Which of 12 films that contain arsenic reaches an electron affinity of 4.13 eV, within 0.03 eV? Each candidate is calculated in turn with PBEsol in GPAW. All structures used here had previously been relaxed with PBE.

For each candidate the band gap is known from earlier calculations and appears in the following table.

```
candidate	crystal structure	film	band gap (eV)
GaInBiAs(11-20)	R3m	6.7 Å	0.24
AlIn2As3(010)	Cc	19.2 Å	0.66
In3SbAsP(100)	Imm2	11.1 Å	0.45
ScAlAs2(11-20)	R-3m	3.8 Å	0.86
Ga3SbAsP(100)	Imm2	8.2 Å	0.67
Al3Ga2As5(100)	–	8 Å, As at the surface	1.12
Al2AsP(010)	Cm	11.9 Å	1.06
Al2Ga2AsN3(010)	Cm	8.4 Å	0.89
Tl2Ag2AsCl(100)	Pmn2_1	4.6 Å	1.23
Al3Ga2As3P2(100)	Imm2	8.0 Å	1.20
Al6Sb2AsP3(100)	C2	18.4 Å	0.70
GaIn2Sb2As(010)	Cm	4.5 Å	1.21
```

Since earlier results for films that contain arsenic mostly pair a larger band gap with a smaller electron affinity, the search is steered accordingly.

The search starts with Al2AsP(010), which gives 4.47 eV.

Since the result lies above the target, the next candidate should have a larger band gap. The choice is GaIn2Sb2As(010) (1.21 eV), giving 3.64 eV.

The last two results, joined by a straight line, point to a band gap of about 1.12 eV. Of the remaining crystals, Al3Ga2As5(100), with 1.12 eV, is closest and gives 4.13 eV.

This is the crystal in question, and no further candidates need be examined.